# Tuning the density of PdTe2 (CdI2 type) by biaxial strain in the (0001) plane

At which biaxial strain in the (0001) plane does PdTe2 (CdI2 type) reach a density of 8.45 g/cm³, within 0.01 g/cm³? We determine this by PBEsol calculations with VASP 6.6.1. Keep in mind that calculations are possible at -0.8, 0, +0.8 and +1.6 % and at no other settings.

Run 1 is made at 0 %. Result: 8.39 g/cm³.
Known from physics: stretching a crystal usually lowers its density. With the current value too low, the search moves to -0.8 % and obtains 8.45 g/cm³.
Since this value is within the tolerance, we stop here, after two runs.